Goal: find the pressure at which the minimum direct gap of Cd2Ag4GeSnS8 (Pm) reaches 0.60 eV, within 0.01 eV. We run PBEsol calculations in SIESTA 5.4.2. We take structures that were relaxed beforehand with r2SCAN, not with the method of these calculations. The only settings we can calculate are 0, 1.5, 3 and 4.5 GPa.

First run at 0 GPa: 0.54 eV. The value from the first run, at an end of the range, is too low. The search therefore continues on the remaining side with 3 GPa, and the result is 0.64 eV. We fit a straight line to the last two runs, which hits the target near 1.8 GPa. The run at 1.5 GPa, closest to that, gives 0.59 eV. That is within the tolerance. The search takes three runs in total.